Which of the crystals that contain oxygen reaches a given band gap

This part of the data set asks which of 12 crystals that contain oxygen has a band gap of 4.91 eV, within 0.20 eV. The band gap is calculated for one candidate at a time with LDA in ABINIT. Previous calculations provide the mean nearest-neighbour distance of each candidate. They are summarised in the table below.

<table>
<tr><th>candidate</th><th>structure</th><th>mean nearest-neighbour distance (Å)</th></tr>
<tr><td>Hf3TiO8</td><td>Cmmm</td><td>1.9907</td></tr>
<tr><td>MgCdGe2O6</td><td>R3</td><td>1.9109</td></tr>
<tr><td>SiO2</td><td>P6_222</td><td>1.5987</td></tr>
<tr><td>Li8GeO6</td><td>P6_3cm</td><td>1.8510</td></tr>
<tr><td>YScO3</td><td>R3c</td><td>2.0705</td></tr>
<tr><td>SrMo2PbO8</td><td>I-4</td><td>1.8963</td></tr>
<tr><td>SrHf2ZnO6</td><td>P4/mmm</td><td>2.1690</td></tr>
<tr><td>CaZnSi2O6</td><td>C2/c</td><td>1.7153</td></tr>
<tr><td>CaSnO3</td><td>cubic perovskite</td><td>2.1564</td></tr>
<tr><td>TiO2</td><td>rutile</td><td>1.9275</td></tr>
<tr><td>AlPO4</td><td>P3_121</td><td>1.5549</td></tr>
<tr><td>SnO2</td><td>P6_3mc</td><td>2.0855</td></tr>
</table>

Among crystals that contain oxygen, earlier results suggest that the band gap mostly falls as the mean nearest-neighbour distance rises. The search uses this to choose the next candidate.

The search starts with SnO2, whose band gap turns out to be 1.65 eV. To bring the result up, the search picks a crystal with a smaller mean nearest-neighbour distance: CaZnSi2O6 (1.7153 Å). It gives 4.44 eV. By a linear estimate from the last two results, the target corresponds to a mean nearest-neighbour distance near 1.6529 Å. The closest remaining candidate is SiO2 (1.5987 Å), which yields 5.58 eV. The search ends here without a match. Judging by the results so far and by the rule that guided the search, the wanted crystal should have a mean nearest-neighbour distance between 1.5987 Å and 1.7153 Å, but none of the untried candidates lies in that range. The closest result was that of CaZnSi2O6, at 4.44 eV.